We searched among 10 sheets that contain iodine for one with an electron affinity of 4.461 eV, within 0.070 eV, calculating the electron affinity with PBE+D3(BJ) in GPAW 26.7.0 for one candidate at a time. Values of the band gap for all candidates are available from earlier calculations and are listed below.

```
candidate	form	band gap (eV)
BiSbI6	3 layers	2.180
NaGeI3	2 layers	2.610
CdI2	2 layers	2.329
SnPbI6	2 layers	0.723
LiAuI4	2 layers	0.644
CaPb3I8	single layer	2.775
YSbI6	2 layers	2.654
AgI	3 layers	1.476
Cd2AsI	single layer	0.293
NbI2O	single layer	0.802
```

Earlier results for sheets that contain iodine show that those with a larger band gap mostly have a smaller electron affinity, and this trend guided the choice among the candidates.

1. The initial calculation, for NaGeI3, gives 3.325 eV.
2. As the value lies below the target, the search continued with NbI2O, which has a smaller band gap of 0.802 eV and gives 4.439 eV.

This crystal is therefore the one sought, and the search ended after two runs.